## A prescribed density for MgScGaSnN4 (Pm) and the biaxial strain in the (100) plane required to reach it

For MgScGaSnN4 (Pm), the biaxial strain in the (100) plane is sought at which the density amounts to 4.882 g/cm³, with a tolerance of 0.007 g/cm³. Calculations with PET-OMAD-S in UPET serve to find it. The settings open to calculation are restricted to 0, +1.2, +2.4 and +3.6 %.

At +3.6 %, the first run yields 4.739 g/cm³. Because the current result is too low and stretching a crystal usually lowers its density, the search proceeds to +1.2 %. The value found there is 4.824 g/cm³. A straight line through the last two runs reaches the target at about -0.4 %. The nearest available setting is 0 %, which gives 4.880 g/cm³. Since this falls within the tolerance, the search is complete, three runs having been made.